**Search over biaxial strain in the (010) plane for the minimum direct gap of Al5In3Sb8 (Cm)**

At which biaxial strain in the (010) plane does Al5In3Sb8 (Cm) have a minimum direct gap of 1.10 eV? Tolerance 0.03 eV. Runs use r2SCAN in the unnamed plane-wave code. Relaxation was done separately, with PBEsol. Settings are limited to 0, +1, +2 and +3 %. Other values cannot be run.

Started at 0 %. Result: 1.22 eV. Too high at the first run, which sat at the edge of the settings. So we can only go one way. The next run uses +1 %. Result: 1.08 eV. Close enough to 1.10 eV. Search done after two runs. Interpolated: 1.10 eV exactly at about +0.86 %.